Which of these 13 crystals that contain niobium has a density of states near the Fermi level of 0.08 states/eV per atom, within 0.01 states/eV per atom? I calculated the density of states near the Fermi level with MS2 in GPAW, one candidate at a time. I used structures that had already been relaxed with PBE. This table gives the mean atomic mass of each candidate, known before the search.

\begin{tabular}{lrr}
\hline
candidate & structure & mean atomic mass (u) \\
\hline
Ba2TiNbO6 & Fm-3m & 51.1 \\
TaNbSiC & P4/mmm & 78.5 \\
TaNbCN & P3m1 & 75.0 \\
TaNbN2 & P4/mmm & 75.5 \\
Ta2NbC3 & Immm & 81.8 \\
NbWSiC & P4/mmm & 79.2 \\
NbN & WC type & 53.5 \\
TaNbC2 & R-3m & 74.5 \\
SrNbO3 & cubic perovskite & 45.7 \\
Sr2NbAuO6 & Fm-3m & 56.1 \\
NbW3 & Cu3Au type & 161.1 \\
TaNbS8 & P422 & 53.0 \\
NbN & rock salt & 53.5 \\
\hline
\end{tabular}

I chose the next candidate using a trend from earlier results for crystals that contain niobium: where the mean atomic mass is higher, the density of states near the Fermi level is mostly higher as well. I started with Ta2NbC3, which gives 0.31 states/eV per atom. That is too high, so next is a crystal with a lower mean atomic mass: NbN (WC type), with 53.5 u. It gives 0.08 states/eV per atom. That is close enough to 0.08 states/eV per atom, so the search ends with this crystal.